### Mean nearest-neighbour distance of Li2SnPb (P4/mmm) as a function of strain along [110] under uniaxial stress

The aim is to find the strain along [110] under uniaxial stress for which Li2SnPb (P4/mmm) has a mean nearest-neighbour distance of 3.032 Å, with a tolerance of 0.001 Å. Each run is a calculation with PBE in GPAW. Results can be looked up for the settings -3, -1.5, 0, +1.5 and +3 %, but not for any intermediate setting.

A first calculation at 0 % yields 3.038 Å. We know that stretching a crystal usually moves its atoms apart. With the value too high, the next run uses −3 % and gives 3.028 Å. A linear estimate from the last two runs puts the target near −1.8 %. We use the closest available setting, −1.5 %, and get 3.032 Å. The result lies within the tolerance, and no further runs are needed.

Here are all the runs from this section, in the order they were made.

```
strain (%)  mean nearest-neighbour distance (Å)
0                                         3.038
−3                                        3.028
−1.5                                      3.032
```